Finding the biaxial strain in the (0001) plane that gives Ag (hcp) a chosen Drude plasma energy

At which biaxial strain in the (0001) plane does the Drude plasma energy of Ag (hcp) reach 9.19 eV, within 0.01 eV? We answer this with r2SCAN calculations in the unnamed plane-wave code. Our calculations admit no settings other than -0.5, 0, +0.5 and +1 %.

We begin at 0 % and obtain 9.22 eV.

The value exceeds the target, and one point alone gives no direction. We therefore run at +1 % and find 9.15 eV.

Drawing a straight line through the last two results, we expect the target at about +0.43 %. The nearest setting we can use is +0.5 %, which yields 9.19 eV.

With this value inside the tolerance, the search stops. It takes three runs in all.